The task is to find, among 12 crystals of space group R3m, a crystal with an elastic constant C44 of 179.9 GPa, within 6.0 GPa. Candidates are calculated one at a time with PET-OMAD-S in UPET. The mean nearest-neighbour distance of each candidate is known from earlier calculations and is listed below.

| candidate | mean nearest-neighbour distance (Å) |
|---|---|
| CdPbSbP | 2.6409 |
| Be4CdS5 | 2.1235 |
| Zr3VC2N2 | 2.2131 |
| AlInAs2 | 2.5010 |
| TiNbC | 2.1195 |
| B2PN | 1.6798 |
| ZnIn4As4S | 2.5477 |
| Bi4SbAs3 | 2.8468 |
| Al2Ga2InSb5 | 2.6702 |
| In8As4PN3 | 2.3356 |
| Ga3In4Sb7 | 2.7171 |
| ZnAlPS | 2.3157 |

The choice of candidates follows a trend seen in earlier results for crystals of space group R3m, where a larger mean nearest-neighbour distance mostly goes with a lower elastic constant C44. For Ga3In4Sb7, the first candidate, the elastic constant C44 comes out as 20.2 GPa. The result is too low. The next candidate, B2PN, has a smaller mean nearest-neighbour distance (1.6798 Å) and gives 177.7 GPa. This crystal therefore meets the criterion, and the search stops after two runs.